We search for the pressure that brings the density of GaN (zinc blende) to 5.959 g/cm³ ± 0.007 g/cm³, using PBE in VASP. No settings other than 0, 1.5, 3 and 4.5 GPa can be run.

A first calculation at 0 GPa returns 5.907 g/cm³. Because pressure raises the density, a value that is too low points to 3 GPa as the next setting. That run gives 6.008 g/cm³. A straight line through the last two runs reaches the target at about 1.5 GPa. The nearest available setting is 1.5 GPa, which gives 5.959 g/cm³. With the result this close to 5.959 g/cm³, within the tolerance, no further runs are needed. The search took three runs.